Among 13 crystals of space group P3m1, find one with a bulk modulus of 57 GPa to within 7 GPa. Each candidate needs its own SevenNet-l3i5 calculation in SevenNet 0.13.0. Earlier calculations give the mean nearest-neighbour distance of each candidate. They are listed below.

<table>
<tr><th>candidate</th><th>mean nearest-neighbour distance (Å)</th></tr>
<tr><td>TiGeC2</td><td>2.0076</td></tr>
<tr><td>Cd6TeS5</td><td>2.5852</td></tr>
<tr><td>CdSnN2</td><td>2.1197</td></tr>
<tr><td>CoRh</td><td>2.5290</td></tr>
<tr><td>SiSnC2</td><td>1.9848</td></tr>
<tr><td>HfTa3C2N2</td><td>2.2548</td></tr>
<tr><td>Zn2Hg2TeSe2S</td><td>2.5390</td></tr>
<tr><td>ScIn3N4</td><td>2.1546</td></tr>
<tr><td>MgZn3Se4</td><td>2.4981</td></tr>
<tr><td>TiWC</td><td>2.1095</td></tr>
<tr><td>Al2InAs3</td><td>2.5171</td></tr>
<tr><td>MgZnCd2Te4</td><td>2.7892</td></tr>
<tr><td>Al7Co4Rh3</td><td>2.4749</td></tr>
</table>

Among crystals of space group P3m1, a larger mean nearest-neighbour distance mostly goes with a lower bulk modulus. We use this to choose the next candidate.

Start with TiWC. The calculated bulk modulus is 226 GPa. This is above the target. Next comes Zn2Hg2TeSe2S, whose mean nearest-neighbour distance is larger: 2.5390 Å. It gives 45 GPa. Drawing a straight line through the last two results suggests a mean nearest-neighbour distance of about 2.5105 Å. Next is Al2InAs3, which comes nearest with 2.5171 Å. It returns 59 GPa. This crystal meets the target of 57 GPa. The search is complete.